## SiGe2Sn (Imm2): setting the mean nearest-neighbour distance by share of Ge replaced by C

Target: a mean nearest-neighbour distance of 1.76 Å ± 0.04 Å for SiGe2Sn (Imm2), by adjusting the share of Ge replaced by C. Calculations: PBE, GPAW. Runs are restricted to 0, 25, 50, 75 and 100 %, and no other settings can be requested.

A first run at 75 % yields 1.93 Å. Too high, but one run alone gives no direction. A second run at 100 % gives 1.78 Å. This meets the target of 1.76 Å within tolerance, and the search ends after two runs in total.